The aim is to find the biaxial strain in the (0001) plane at which the band gap of ZnS (P6_3mc) reaches 2.057 eV, to within 0.005 eV. Calculations with PBE in VASP are used for this. The available settings are limited to -1.6, -0.8, 0, +0.8 and +1.6 %.

Starting at -0.8 % gives 2.048 eV. The value is too low. With only one run the direction is unknown, so a second run follows at 0 %, giving 2.030 eV. That moved away from the target. Going the other way, to -1.6 %, gives 2.060 eV. The result is close enough to the target, and no further runs are needed. For exactly 2.057 eV, interpolation between the runs gives a setting of about -1.400 %.

The table below gives every run, in chronological order.

| strain (%) | band gap (eV) |
|---|---|
| -0.8 | 2.048 |
| 0 | 2.030 |
| -1.6 | 2.060 |